## Target surface energy for AlIr (CsCl type): search over thickness of a film with (110) faces

For AlIr (CsCl type), the thickness of a film with (110) faces giving a surface energy of 2.217 J/m² within 0.010 J/m² is located by calculations with PBEsol in GPAW. Runs can be performed at 6.3, 8.5, 10.6 and 12.7 Å, and at no other setting.

Run 1 is made at 12.7 Å and gives 2.025 J/m². The first run used the extreme setting at one end of the available range, and its value was already too low. Only settings on one side of it could therefore raise the value, and the next run used 8.5 Å, which gave 2.157 J/m².

Not far enough yet, though in the right direction. At 6.3 Å, further along, the result is 2.220 J/m². This lies within the tolerance of the target value, and the search ends here.

The following table summarizes every run described in the text, in the sequence in which it was performed.

| thickness (Å) | surface energy (J/m²) |
|---|---|
| 12.7 | 2.025 |
| 8.5 | 2.157 |
| 6.3 | 2.220 |